Calculations with PET-MAD-S 1.6 in UPET 0.3.1, made one candidate at a time, are used to find which of 9 films with (11-20) faces reaches a surface energy of 0.6 J/m², within 0.1 J/m².

Earlier calculations already give the mean nearest-neighbour distance of each candidate, as the table below shows.

```
candidate          crystal structure   film  mean nearest-neighbour distance (Å)
LiSbTe2(11-20)                 P-3m1  8.5 Å                                 2.78
Cd3Te2Se(11-20)                 P3m1  4.6 Å                                 2.68
InBSb2(11-20)                   P3m1  4.0 Å                                 2.35
NbMoCN(11-20)                 P6_3mc  5.9 Å                                 2.07
Sn2SeS(11-20)                   R-3m  6.3 Å                                 2.72
Nb2BP(11-20)                P6_3/mmc  8.4 Å                                 2.29
Al4PN3(11-20)                   P3m1  4.9 Å                                 1.89
BeSnAs2(11-20)                   R3m  3.9 Å                                 2.30
Cd3HgTe3Se(11-20)                R3m  9.1 Å                                 2.73
```

Previous results for films with (11-20) faces suggest a useful rule: where the mean nearest-neighbour distance is larger, the surface energy is mostly lower. The search makes use of this.

Beginning with Al4PN3(11-20), we obtain a surface energy of 1.4 J/m². Too high, so we turn to a larger mean nearest-neighbour distance, choosing NbMoCN(11-20) (2.07 Å), which gives 2.9 J/m². Here the rule of thumb fails: the value for NbMoCN(11-20) moves away from the target, so the mean nearest-neighbour distance cannot be all that matters. The search carries on. To bring the value down, the next choice has a larger mean nearest-neighbour distance: Sn2SeS(11-20), at 2.72 Å, giving 0.5 J/m². This is the crystal being sought, so the search ends here.